Crystals of space group Pmmm that contain oxygen screened for a given density

The aim was to find which of 9 crystals of space group Pmmm that contain oxygen had a density of 5.442 g/cm³, within 0.060 g/cm³. The density was calculated for one candidate at a time with PBE in VASP 6.6.1. For all candidates the mean atomic mass was known in advance:

| candidate | mean atomic mass (u) |
|---|---|
| TiGe3O8 | 33 |
| Hf2SiGeO8 | 49 |
| NbV2WO8 | 42 |
| HfGe3O8 | 44 |
| Ba2LaNi3O7 | 54 |
| SrCaTiRuO6 | 37 |
| ZrGe3O8 | 36 |
| CoSnO2 | 52 |
| KNaNbBiO6 | 46 |

For crystals of space group Pmmm that contain oxygen, a higher mean atomic mass had mostly gone with a higher density in earlier results, and this was used to decide which candidate to try.

The search began with KNaNbBiO6, which gave 5.533 g/cm³. Being too high, the result pointed to a lower mean atomic mass. NbV2WO8 (42 u) was calculated next and gave 6.334 g/cm³. With NbV2WO8, the result moved away from the target despite its mean atomic mass. The rule of thumb did not hold here, and the search went on. Being too high, the result pointed to a lower mean atomic mass. TiGe3O8 (33 u) was calculated next and gave 5.438 g/cm³. Its result matched 5.442 g/cm³ within the tolerance, which made it the crystal looked for.